**Tuning the Debye temperature of Nb4As3P (C2) through the share of Nb replaced by Ta**

Using PET-MAD-S 1.6 in UPET, we search for the share of Nb replaced by Ta at which the Debye temperature of Nb4As3P (C2) equals 366.34 K to within 4.00 K. The only settings at which we can run the calculation are 0, 25, 50, 75 and 100 %.

Starting at 75 %, we obtain 384.59 K.

The value is above the target, but from one run alone we cannot tell in which direction to go. A second run at 100 % gives 366.73 K. The result therefore lies close enough to the target of 366.34 K, and we stop after two runs.